Screening crystals that contain tin for a target degree of spin polarisation near the Fermi level

Goal: find one of 12 crystals that contain tin with a degree of spin polarisation near the Fermi level of 29.03 %, within 4.00 %. Candidates are calculated one by one with LDA in SIESTA 5.4.2. The structures used here come from an earlier relaxation with PBE.

The table lists the mean atomic mass of each candidate. These values are already known.

| candidate | structure | mean atomic mass (u) |
|---|---|---|
| MnNi2Sn | Heusler | 72.8 |
| Mn3Ni3Sn2 | Pm | 72.3 |
| Sr2RuSnO6 | Fm-3m | 49.1 |
| MnCo2RuSn2 | P-3m1 | 85.2 |
| Sr2RuSnO6 | I4/m | 49.1 |
| CoAgSnSb | Pmn2_1 | 101.8 |
| FeAgSnSb | Pmn2_1 | 101.0 |
| CoAg2Sn | Heusler | 98.3 |
| Cr2MoSn6 | C222 | 101.4 |
| CoNiSn2 | Pmm2 | 88.8 |
| Mn2CoSn | F-43m | 71.9 |
| Sr2RuSnO6 | C2/m | 49.1 |

The search relies on a rule for crystals that contain tin. From earlier results, those with a higher mean atomic mass mostly show a lower degree of spin polarisation near the Fermi level. The search begins with MnCo2RuSn2, which gives 49.94 %. Above the target, so we move to a higher mean atomic mass. FeAgSnSb has 101.0 u and gives 42.81 %. The result is above the target. Next is CoAgSnSb, whose mean atomic mass is higher, at 101.8 u. It gives 8.20 %. The result is below the target. Next is Cr2MoSn6, whose mean atomic mass is lower, at 101.4 u. It gives 27.16 %. The search is complete. This is the crystal it was looking for.